The question was at which biaxial strain in the (001) plane the density of Zr3Hf2Ti3N8 (P2/m) comes to 8.49 g/cm³, within 0.03 g/cm³. We answered it with PBEsol calculations in VASP. Calculations are available only at -4.5, -3, -1.5 and 0 %.

At -1.5 %, the first calculation gave 8.72 g/cm³.

So far the result is too high. It is known that stretching a crystal usually lowers its density. The search therefore moves to 0 %. There the value is 8.51 g/cm³. This lies within the tolerance of the target value. No further runs are needed.